In this part I wanted to find out at which strain along [1-100] under uniaxial stress the volume per atom of ScAlO3 (R3c) reaches 10.12 Å³, within 0.01 Å³. To answer this I ran calculations with rigid-ion Morse in LAMMPS. Only -1, 0, +1 and +2 % could be used as settings in my runs.

My first run, at 0 %, gave 10.04 Å³. Because stretching a crystal usually gives it more volume, and my value was too low, I tried +2 % next and obtained 10.12 Å³. The result is within the tolerance, which ended the search after two runs.